The volume per atom of Si5GeN8 (Pm) is to be brought to 10.88 Å³, within 0.01 Å³, by a suitable choice of strain along [001] under uniaxial stress. The calculations use MACE-MPA-0 in MACE 0.3.16. Calculations can be run only at the settings -1.2, 0, +1.2 and +2.4 %, so the answer has to be taken from among these values.

The search starts at −1.2 %, with a result of 10.85 Å³. It is known that stretching a crystal usually gives it more volume. As the value obtained so far is too low, the search moves to 0 %, and the result there is 10.90 Å³. Between −1.2 % and 0 %, two neighbouring settings, the result passes the target of 10.88 Å³, yet neither run lands within the tolerance. The best available setting is 0 %, which gives 10.90 Å³. Joining the two results with a straight line suggests about −0.5 %.